### Tuning the volume per atom of Si3GeSn2 (Imm2) by strain along [001] under uniaxial stress

Goal: find the strain along [001] under uniaxial stress at which Si3GeSn2 (Imm2) has a volume per atom of 25.12 Å³, within 0.02 Å³. We use r2SCAN calculations in VASP. The data set covers -1.6, -0.8, 0, +0.8 and +1.6 % and no other settings.

At −1.6 %, the first run gives 24.78 Å³.

The current value is too low. The next setting is 0 %, because stretching a crystal usually gives it more volume. The result is 24.95 Å³.

A linear estimate places the target at about +1.60 %. So the next run is at +1.6 %, which gives 25.13 Å³.

The result is within the tolerance, so no further run is needed.